## Picking a crystal from the crystals that contain oxygen by its mean nearest-neighbour distance

I want to find which of 11 crystals that contain oxygen has a mean nearest-neighbour distance of 2.2318 Å, within 0.0100 Å. I calculate the mean nearest-neighbour distance for one candidate at a time with PBEsol in VASP.

The table below gives the mean atomic mass of each candidate, which I already had.

| candidate | structure | mean atomic mass (u) |
|---|---|---|
| BaCaZr2O6 | I-42m | 45.6 |
| Ce2SbO2 | I4/mmm | 86.8 |
| GdInO3 | P3m1 | 64.0 |
| Ba2TiPbO6 | Amm2 | 62.6 |
| LiFe2AgO6 | R32 | 32.2 |
| ScInNiO4 | I4mm | 40.4 |
| ZnBe3O4 | I-42m | 19.6 |
| Zn3CuSbO6 | R-3c | 43.4 |
| Rb2CdSe2O6 | R-3m | 48.8 |
| V2Cd2O7 | Fd-3m | 39.9 |
| LaY2ScO6 | Cm | 45.8 |

For crystals that contain oxygen, earlier results suggest that when the mean atomic mass is higher, the mean nearest-neighbour distance is mostly larger as well. That guides my next pick.

The first candidate is ZnBe3O4, and its mean nearest-neighbour distance comes out as 1.6955 Å.

That is too low, so next is a crystal with a higher mean atomic mass: Ba2TiPbO6, at 62.6 u. It gives 2.1277 Å.

The result is below the target, so I picked GdInO3, with a higher mean atomic mass of 64.0 u. Result: 2.2301 Å.

Close enough to 2.2318 Å. This is the one.